Locating a chosen formation energy among crystals that contain aluminium

Which of 15 crystals that contain aluminium has a formation energy of -1.87 eV/atom, within 0.08 eV/atom? To find out, the formation energy is calculated with r2SCAN in the unnamed plane-wave code for one candidate at a time.

As a starting point, the volume per atom of each candidate is taken from earlier calculations and shown in the table.

```
candidate  structure  volume per atom (Å³)
AlCuRu2        I-4m2                 13.13
Sc3AlN4         R-3m                 10.60
TiAl2Cu        P-6m2                 14.82
AlGa4Sb4N        R3m                 25.06
AlGa2AsN2       P3m1                 14.30
AlP2          P6/mmm                 15.45
GaAlN2           R3m                 10.90
Al2CoPd6          Cm                 14.31
Al5As4P         Imm2                 22.39
BaAl2         P4/nmm                 29.47
Sc3AlN4         C2/m                 10.64
Al3Ni2Rh       P-3m1                 12.34
Al2SbP           R3m                 24.76
Al2CdTe4       P-42m                 32.91
TiAlAg2         Cmcm                 16.59
```

For crystals that contain aluminium, earlier results link a larger volume per atom to a higher formation energy in most cases. The choice of the next candidate follows this rule. The first candidate is GaAlN2, whose formation energy comes out at -1.12 eV/atom. Being too high, the value points to a smaller volume per atom. Accordingly, Sc3AlN4 (R-3m) (10.60 Å³) is calculated next, giving -1.95 eV/atom. Since this falls within the tolerance, the search is complete and this crystal is the answer.